### Progress report: thickness of a film with (10-10) faces and the minimum direct gap of InP (wurtzite)

The question for InP (wurtzite) is at which thickness of a film with (10-10) faces its minimum direct gap reaches 0.896 eV, within 0.040 eV. I am answering it with PBE+D3 calculations in CP2K 2026.2. Runs are possible only at 3.6, 7.2, 10.8 and 14.4 Å, so the answer has to come from these settings.

At 3.6 Å I get 1.718 eV. Since the first value, taken at one end of the available settings, was too high, the remaining candidates all lie on a single side. Next comes 7.2 Å, and it gives 1.179 eV. The change was in the right direction but too small. At 10.8 Å, further along, the result is 0.987 eV. I kept going in the same direction, to 14.4 Å, since the last step was not large enough. This gave 0.875 eV. That is close enough to the target of 0.896 eV, and the search ends here.